Screening crystals of two elements for a target bulk modulus

Sought among 15 crystals of two elements: a bulk modulus of 210 GPa, within 8 GPa. Candidates are calculated one at a time with LDA in the unnamed code.

The volume per atom of the candidates, from earlier calculations:

\begin{tabular}{lr}
\hline
candidate & volume per atom (Å³) \\
\hline
Al2Cu (P4/mmm) & 15.4 \\
CoSn2 (I4/mcm) & 17.3 \\
TaN (P6/mmm) & 11.1 \\
InSe (P-6m2) & 27.8 \\
SiSe2 (Ibam) & 25.9 \\
Na2S (antifluorite) & 21.7 \\
TiO2 (I4\_1/amd) & 11.0 \\
Al2Cu (I4/mcm) & 14.0 \\
TiCo (CsCl type) & 12.2 \\
Li2S (antifluorite) & 14.4 \\
CoSi2 (fluorite) & 12.2 \\
SiO2 (I-42d) & 14.7 \\
SiO2 (P4\_12\_12) & 14.1 \\
TeO2 (P2\_12\_12\_1) & 14.0 \\
SiO2 (Fd-3m) & 16.7 \\
\hline
\end{tabular}

In earlier results for crystals of two elements, volumes per atom and bulk moduli mostly move in opposite directions: a larger volume per atom usually means a lower bulk modulus. This guides the choice. For Na2S, the first candidate, bulk modulus is 34 GPa. Since the result falls short, the next pick has a smaller volume per atom: TiCo at 12.2 Å³, yielding 210 GPa. Match found after two runs: this crystal meets 210 GPa within tolerance.